Finding the strain along [100] under uniaxial stress that gives W3Mo (P2/m) a chosen Fermi velocity

For W3Mo (P2/m), we look for the strain along [100] under uniaxial stress at which the Fermi velocity comes to 7.500 ×10⁵ m/s, within 0.006 ×10⁵ m/s. Each run is a calculation with TPSS in VASP. The crystal structures were relaxed beforehand with PBEsol, a different method from the one used for these values. Calculations are available only at the following settings: -1.5, -0.75, 0, +0.75 and +1.5 %.

At 0 %, the first calculation gives 7.467 ×10⁵ m/s.

Too low, then. One result alone does not show the direction, so the next run is at +0.75 %. The result is 7.500 ×10⁵ m/s. The search therefore ends after two runs, since the result is within the tolerance.